Selecting among crystals that contain sulfur by effective hole mass

We screened 10 crystals that contain sulfur for an effective hole mass of 0.50 mₑ, within 0.02 mₑ, by calculating one candidate at a time with GLLB-SC in GPAW 26.7.0. The calculations were carried out on structures relaxed with r2SCAN. The following table lists the candidates together with their band gap, taken from earlier calculations.

```
candidate   structure  band gap (eV)
Cd4Te2SeS       P-42m           1.20
ZnCd5SeS5          Cm           2.18
Zn2Pb2SeS3       P3m1           1.78
Zn4Te2SeS       P-42m           1.76
Mg2CdSe2S      Cmc2_1           4.00
Zn3Cd3TeS5       P3m1           0.84
MgCd5SeS5          Cm           2.54
Cd3HgSe2S2         Cm           1.12
Cd4TeSe2S        P3m1           0.59
BeHgS2            R3m           1.85
```

Candidates were chosen according to earlier findings for crystals that contain sulfur, in which a larger band gap mostly accompanied a larger effective hole mass.

The search started with Zn4Te2SeS and obtained 0.26 mₑ. Since the value fell short of the target, the next candidate was chosen with a larger band gap. The calculation for MgCd5SeS5 (2.54 eV) yielded 0.56 mₑ. A linear estimate from the last two results indicated a band gap of about 2.38 eV. The nearest remaining candidate, ZnCd5SeS5 (2.18 eV), yielded 0.46 mₑ. The search terminated after three runs without identifying the wanted crystal. Its band gap was constrained by the results and the guiding rule to lie between 2.18 eV and 2.54 eV, yet the untried candidates all lay outside this range. The result closest to it was 0.46 mₑ, obtained for ZnCd5SeS5.